We have 10 crystals that contain magnesium. We want one with a minimum direct gap of 0.955 eV, give or take 0.100 eV. Each candidate is calculated in turn, using G0W0@PBE in VASP. The crystal structures were relaxed beforehand, with LDA.

We already know the mean atomic mass for every candidate. Here it is:

```
candidate    structure  mean atomic mass (u)
MgBe2As2         P-3m1                  38.4
MgO           P6_3/mmc                  20.2
Mg5ZnO6          P-3m1                  23.6
MgZnO2            P3m1                  30.4
MgO              Pm-3n                  20.2
MgO        zinc blende                  20.2
MgZnO2            R-3m                  30.4
MgSnO3             R-3                  38.2
Mg2SiSnN4          I-4                  31.4
MgHgSe2            R3m                  95.7
```

We can use a trend seen in crystals that contain magnesium. Those with a higher mean atomic mass mostly have a smaller minimum direct gap. Our first calculation is for Mg5ZnO6. It gives 6.051 eV. Since the value exceeds the target, the next candidate should have a higher mean atomic mass. This is MgHgSe2, at 95.7 u, which yields 0.924 eV. This crystal meets the target, 0.955 eV, and we stop after two runs.